For ScAlN2 (P-3m1), which biaxial strain in the (0001) plane gives a density of 4.198 g/cm³, within 0.008 g/cm³? We answer this with calculations in VASP 6.6.1, using PBEsol. Only the settings -0.75, 0, +0.75 and +1.5 % are available for calculation.

The search starts at 0 %. The result there is 4.253 g/cm³.

The current value is too high. It is known that stretching a crystal usually lowers its density, so the appropriate next step is +1.5 %, for which the value is 4.149 g/cm³.

From the last two runs, a linear estimate places the target near +0.79 %. The run at +0.75 %, the nearest available, yields 4.200 g/cm³.

The result falls within the tolerance, so no further runs are needed. In all, three runs were made.